At which pressure does the lattice parameter c of KSi2BO6 (P2_12_12_1) reach 10.399 Å, within 0.010 Å? Calculations with PBEsol in the unnamed plane-wave code answer this. The available settings are 0, 1.5, 3 and 4.5 GPa, and no others.

Start at 0 GPa. The result is 10.468 Å. At this point the value is too high. The next setting follows from a known fact: pressure usually shortens the lattice parameters. So we take 1.5 GPa. This gives 10.397 Å. The value lies within the tolerance, so we stop.